Which of the 11 crystals that contain tin has a band gap of 3.668 eV, within 0.200 eV? To answer this, candidates were calculated one after another with HSE06 in VASP. Structural relaxation had been performed separately, using r2SCAN, before the properties were calculated. The following table gives the known mean atomic mass of each candidate.

```
candidate,mean atomic mass (u)
BaGa2SnO6 (P4/mmm),49.1
CdHgSn2Se2 (Pccm),118.1
Ge3Sn (P3m1),84.1
SnSe2 (C222_1),92.2
SiGe2SnO8 (Pmmn),35.0
SnS (Pnma),75.4
Cu2HgSnS4 (I-42m),71.8
Ba2SnPbO6 (Fm-3m),69.7
Li2SnF6 (P-31m),27.4
SnPbTeSe (P4/nmm),133.1
SnF3 (Fm-3m),43.9
```

In previous work on crystals that contain tin, crystals with a higher mean atomic mass were found for the most part to have a smaller band gap. This observation informed the order in which candidates were examined.

We began with Ba2SnPbO6, for which the band gap was calculated to be 0.679 eV. To raise the value, a candidate with a lower mean atomic mass was selected. Li2SnF6, with 27.4 u, gave 7.752 eV. Joining the last two results by a straight line gives a mean atomic mass of approximately 51.8 u for the target. The candidate nearest to this, BaGa2SnO6 (49.1 u), returned 0.000 eV. Linear estimation from the two most recent results points to a mean atomic mass of about 38.8 u. Among the remaining crystals, SiGe2SnO8, with 35.0 u, is closest and gave 3.759 eV. As the value lies within the tolerance, this is the crystal sought, found after four runs.